At which pressure does the density of Os (hcp) come to 22.791 g/cm³, within 0.020 g/cm³? This is found out here by a series of calculations with r2SCAN, carried out in VASP 6.6.1. Calculations can be run only at the following settings: 0, 1.5, 3 and 6 GPa.

A value of 22.493 g/cm³ is found in the first run, which is made at 0 GPa. A value that is too low has been obtained. As pressure raises the density, the next run is made at 1.5 GPa. This run yields 22.570 g/cm³. The next setting is found with a straight line through the last two runs, which meets the target at about 5.8 GPa. At 6 GPa, the nearest setting available, a value of 22.796 g/cm³ is obtained. This is within the tolerance, so the search is complete.